# Screening of crystals that contain indium by maximum zone-centre phonon frequency without LO shift

This section describes a search among 9 crystals that contain indium for a maximum zone-centre phonon frequency without LO shift of 349 cm⁻¹, with a tolerance of 20 cm⁻¹. Calculations are performed with PET-MAD-S 1.6 in UPET 0.3.1, one candidate at a time. Earlier calculations provide the bulk modulus for each candidate. These values are collected below.

| candidate | bulk modulus (GPa) |
|---|---|
| YIn2N3 (P-3m1) | 167.22 |
| Y4Sc3InN8 (P2/m) | 165.40 |
| Cs2LiInI6 (P4/mmm) | 13.29 |
| Sc3AlIn2N6 (C2/m) | 199.36 |
| GaIn3N4 (Pm) | 148.94 |
| In3AsP2 (Imm2) | 61.65 |
| In5AsP4 (R3m) | 62.92 |
| GaIn3Sb4 (Pmm2) | 43.68 |
| Al2In3Sb3As2 (R3m) | 50.48 |

Among crystals that contain indium, earlier results show that the maximum zone-centre phonon frequency without LO shift is mostly higher where the bulk modulus is higher. The candidates are chosen with this in mind.

For Sc3AlIn2N6, the first candidate, the calculated maximum zone-centre phonon frequency without LO shift is 680 cm⁻¹. This result is above the target, so a crystal with a lower bulk modulus is taken next: In3AsP2, whose bulk modulus is 61.65 GPa. It gives 319 cm⁻¹. Drawing a straight line through the last two points, the target should sit near a bulk modulus of 73.09 GPa. In5AsP4 is nearest among those left, with 62.92 GPa, and comes out at 334 cm⁻¹. With this result inside the tolerance, the crystal is identified as the one sought, after three runs.